We search 14 crystals that contain gallium for a band gap of 5.7 eV, with a tolerance of 0.1 eV. Candidates are calculated one by one using LAK in VASP. Structure relaxation was done separately, with PBEsol, before these runs.

Each candidate's mean atomic mass is already available. The table lists it.

| candidate | mean atomic mass (u) |
|---|---|
| GaInSbAs (P3m1) | 95 |
| GaIn3AsP3 (R3m) | 73 |
| Sc2AlGaO6 (R3) | 28 |
| Ga2Ag2SeS3 (Fmm2) | 66 |
| GaInSbN (P3m1) | 80 |
| Ga5SbAs2P2 (R3m) | 68 |
| Ga2InBiO6 (P-3m1) | 56 |
| AlGaNiPd (P4mm) | 65 |
| Ga3InCu4O8 (P-3m1) | 44 |
| Sc3AlGa2N6 (Cm) | 32 |
| Cr3Ga (Pm-3n) | 56 |
| Al2GaInSb4 (Cm) | 91 |
| LiLu4GaS8 (F-43m) | 74 |
| Al2GaInP4 (Cm) | 45 |

Earlier results for crystals that contain gallium suggest a rule. Those with a higher mean atomic mass mostly show a smaller band gap, and this steers the choice.

The search begins with LiLu4GaS8, which gives 1.3 eV.

Since the value is below the target, the next choice is Sc3AlGa2N6, whose mean atomic mass is lower at 32 u. The result is 3.5 eV.

This is too low, so the next candidate has a lower mean atomic mass: Sc2AlGaO6, with 28 u. It gives 5.7 eV.

This crystal is the one that was looked for, and the search ends.